Dependence of the Fermi velocity of FeCoNiPt (Pmmm) on biaxial strain in the (001) plane

We sought the biaxial strain in the (001) plane at which the Fermi velocity of FeCoNiPt (Pmmm) reaches 3.680 ×10⁵ m/s, within 0.020 ×10⁵ m/s, using PBE calculations in VASP. No setting other than -2, -1, 0, +1 and +2 % is accessible to the calculations.

We started at -2 % and obtained 3.822 ×10⁵ m/s.

The search began at an extreme setting. That run gave a value above the target. All remaining candidates therefore lie on one side. The next run, at 0 %, gives 3.671 ×10⁵ m/s. This meets the tolerance. In total, the search required two runs.